Picking one of the crystals that contain indium by its band gap

Goal: find, among 10 crystals that contain indium, one with a band gap of 1.48 eV (±0.09 eV). Each candidate is calculated in turn with HSE06 in the unnamed plane-wave code. Here are the candidates with their formation energy, taken from earlier calculations:

```
candidate	formation energy (eV/atom)
MgGaInTe4 (I-4)	-0.6192
InNiAuSn (P3m1)	-0.2244
ScInS2 (P6_3/mmc)	-1.4740
Al5InSb6 (C222)	-0.2749
In4GeSb2Se (I-42m)	-0.2442
In2S3 (R-3c)	-0.6502
NaInS2 (I-42d)	-1.0014
InPd7 (Fm-3m)	-0.3324
Al2In3Sb5 (R3m)	-0.2351
AlInSe2 (Pmmn)	-0.6427
```

For crystals that contain indium, previous calculations show formation energy and band gap mostly moving in opposite directions: a higher formation energy, a smaller band gap. The choice follows from that. First up: InPd7, giving 0.00 eV. Fell short. Next, NaInS2, whose formation energy is lower at −1.0014 eV/atom, gives 3.09 eV. By a linear estimate the target needs a formation energy of about −0.6528 eV/atom. I ran In2S3 (−0.6502 eV/atom), the nearest remaining, and got 1.45 eV. That is the one, so no further candidates need to be checked.